The search varies the biaxial strain in the (0001) plane until the band gap of MgZnSe2 (P6_3mc) matches 3.24 eV within 0.02 eV, using PBE0@PBE in GPAW 26.7.0. The crystal structures come from an earlier relaxation with a different method, LDA. Only the settings 0, +1.2, +2.4 and +3.6 % are available for this search.

The search begins at 0 %, which yields 3.54 eV. The first result, from a setting at the end of the range, lies above the target. The remaining settings all lie on one side, and the search picks +1.2 % from them. This run returns 3.41 eV.

The last two runs, joined by a straight line, point to about +2.8 %. The search takes +2.4 %, the nearest available, and obtains 3.24 eV. With this result inside the tolerance, the search concludes after three runs.

The table below lists every run described above, in the order of execution.

```
strain (%),band gap (eV)
0,3.54
1.2,3.41
2.4,3.24
```